Runs with GLLB-SC in GPAW are used to find the shear strain between [11-20] and [1-100] that brings the band gap of SiC (P6_3mc) to 3.39 eV, within 0.04 eV. All structures had first been relaxed, using PBE. The choice is limited to 0, +2.25, +4.5 and +6.75 %, since runs are possible only there.

At 0 %, the first run gives 3.64 eV. At the first setting, which lies at one end of those available, the value is too high. It follows that the next candidate is +2.25 %. This run gives 3.40 eV. This is within the tolerance, so the search ends after two runs.